The target was a mean nearest-neighbour distance of 3.3633 Å, with a tolerance of 0.0400 Å, and the candidates were 13 crystals of space group P4/mmm. Each run used PET-MAD-S 1.6 in UPET 0.3.1 and covered a single candidate. The mean atomic mass of each candidate was already known and was listed in the table below.

```
candidate,mean atomic mass (u)
Al2GaInN4,36.82
Zr2TiZn,73.92
Ba2VInO6,53.64
Rb2CaZnF6,39.04
SrTi2PbO6,48.65
KNb2BiO6,52.99
SrCaPI,71.39
BaCaF4,42.23
NaTlPb2I6,140.32
CaMgF4,23.40
CdSnSeS,85.54
ZnIn2Pt,122.53
BaSrTa2O6,68.28
```

For crystals of space group P4/mmm, earlier results indicated that a higher mean atomic mass mostly went with a larger mean nearest-neighbour distance. We used this to choose among the candidates.

The first candidate was SrCaPI, whose mean nearest-neighbour distance came out as 3.0726 Å.

The last value fell short of the target, so CdSnSeS, with its higher mean atomic mass of 85.54 u, was calculated next, giving 2.8567 Å.

The result for CdSnSeS moved away from the target, against the rule of thumb, so mean atomic mass was not all that counted. The search went on. Since the value was below the target, the search moved to a higher mean atomic mass with ZnIn2Pt, at 122.53 u, which gave 2.7670 Å.

Contrary to the rule of thumb, the value for ZnIn2Pt lay further from the target, which showed that mean atomic mass alone did not decide the outcome. We continued. Since the value was below the target, the search moved to a higher mean atomic mass with NaTlPb2I6, at 140.32 u, which gave 3.3879 Å.

The value was close enough to 3.3633 Å, and the search stopped with this crystal.